I searched for the thickness of a film with (11-20) faces that gives TaWN2 (P-6m2) a density of states near the Fermi level of 0.732 states/eV per atom, accepting a deviation of 0.020 states/eV per atom. All runs used r2SCAN with VASP 6.6.1. The crystal structures had been relaxed with PBE before these calculations. The available settings are limited to 4.4, 5.8, 7.3 and 8.7 Å, so the answer has to be taken from among these.

At 7.3 Å, the calculation gives 0.441 states/eV per atom.

The value is below the target. Since one point does not indicate the direction, I tried 8.7 Å next, which gave 0.314 states/eV per atom.

This took the value further from the target. A run on the other side, at 5.8 Å, gave 0.566 states/eV per atom.

The last step went the right way but not far enough, so the next run was at 4.4 Å, further on. It gave 0.732 states/eV per atom.

This meets the target within the tolerance. The search is complete after four runs.